The aim is a density of 2.61 g/cm³ (tolerance 0.01 g/cm³) for TiSi2O6 (C2), to be reached by varying the biaxial strain in the (100) plane. Calculations use rigid-ion Morse in LAMMPS. Runs can be carried out only at -1, -0.5, 0, +0.5 and +1 %, with no intermediate settings.

At 0 %, the initial calculation yields 2.57 g/cm³. −1 % is chosen next because the value is too low and stretching a crystal usually lowers its density. This run gives 2.61 g/cm³. The search is complete after two runs, since this value matches the target within the tolerance.